**ZnSe (zinc blende): biaxial strain in the (001) plane required for a target phonon-limited electron mobility at 300 K normal to the strained plane**

At which biaxial strain in the (001) plane does the phonon-limited electron mobility at 300 K normal to the strained plane of ZnSe (zinc blende) come to 805 cm²/(V s), within 2 cm²/(V s)? This is determined with PBEsol in Quantum ESPRESSO. For the mobility, the bands were fitted to HSE06 in VASP, and the electron–phonon couplings come from a GGA in Quantum ESPRESSO. The accessible settings are limited to -2.4, -1.6, -0.8 and 0 %.

A first run at 0 % gives 793 cm²/(V s).

With the first run at an end of the range and its value too low, the remaining candidates all lie on one side. -0.8 % comes next and yields 806 cm²/(V s).

This meets the target within tolerance, which ends the search.

Between the runs, interpolation gives about -0.738 % for exactly 805 cm²/(V s).